Searching crystals that contain magnesium for a given formation energy

Target: a formation energy of −0.55 eV/atom, give or take 0.10 eV/atom. Candidates: 17 crystals that contain magnesium. Method: MACE-MPA-0 in MACE, one crystal per run.

For every candidate, the volume per atom is available from earlier calculations. They are listed below.

```
candidate             volume per atom (Å³)
MgZnCdTeSe2 (Cmc2_1)                  29.0
CaMg2Ni3H9 (P-3m1)                     7.9
Mg4HfSnO8 (P2/m)                      11.6
MgZn2PbTe4 (P-4m2)                    35.3
MgZn4CuO6 (P3m1)                      12.3
MgZnGa2In2O8 (Pm)                     12.1
Mg2Cd3O5 (I-4m2)                      14.9
Mg4SiPb (R3m)                         24.2
Mg4ZnSe5 (I4/m)                       20.5
Mg4GaRe (F-43m)                       18.3
Li4Mg2SiGeO8 (Pm)                     11.0
MgTaNbO6 (P-42_1m)                    11.8
Mg6TeSe3S2 (Pm)                       27.0
MgScSe2I (I-4m2)                      30.3
MgSiP2 (Pna2_1)                       21.2
Mg3CdHg4O8 (Pm)                       15.7
LiMgP (Pnma)                          16.1
```

In earlier results for crystals that contain magnesium, volume per atom and formation energy mostly rise together: a larger volume per atom, a higher formation energy. That tells us where to look. Starting with MgScSe2I, we get a formation energy of −1.27 eV/atom. Too low, so we go to a larger volume per atom: MgZn2PbTe4 (35.3 Å³), which gives −0.49 eV/atom. That matches the target of −0.55 eV/atom, so this crystal is the one, found after two runs.